## Matching a target density of states near the Fermi level within crystals that contain tungsten

The search covers 9 crystals that contain tungsten for a density of states near the Fermi level of 1.226 states/eV per atom, within 0.040 states/eV per atom. Each candidate is run separately with LDA in Quantum ESPRESSO.

Each candidate's mean atomic mass is known beforehand and listed below.

```
candidate     structure  mean atomic mass (u)
CoWSi      half-Heusler                    90
TaAlWMo           F-43m                   122
WMoSiC             Pmm2                    80
TiWO5              Amm2                    45
Ta2W3C2N3            Pm                    98
AgW           CsCl type                   146
HfVW2N2            P4mm                   104
TiZn6W           P4/mmm                    78
NbWCN            P4/mmm                    76
```

Earlier results for crystals that contain tungsten show that a higher mean atomic mass mostly goes with a higher density of states near the Fermi level, which guides the choice.

Starting with TaAlWMo, the calculated density of states near the Fermi level is 1.022 states/eV per atom.

Since the result falls short of the target, the next candidate is chosen with a higher mean atomic mass. This is AgW, with a mean atomic mass of 146 u, and its calculation yields 1.208 states/eV per atom.

This is the crystal that was wanted, and the search ends.